**Biaxial strain in the (001) plane as a handle on the minimum direct gap of BaSrZr2O6 (Pmm2)**

At which biaxial strain in the (001) plane does the minimum direct gap of BaSrZr2O6 (Pmm2) come to 4.923 eV, within 0.010 eV? Calculations with HSEsol in the unnamed code answer this. Structures were not relaxed with the method used here but earlier, with r2SCAN. The settings that can be run are -1.5, -0.75, 0, +0.75 and +1.5 %, and nothing in between.

The first run, at 0 %, gives 5.036 eV.

The value is too high. One run alone does not tell the direction, so we try -0.75 % next and get 5.105 eV.

The last two runs, joined by a straight line, point to about +1.23 %. At +1.5 %, the nearest setting available, the result is 4.920 eV.

The target of 4.923 eV is now met within the tolerance, and the search is complete.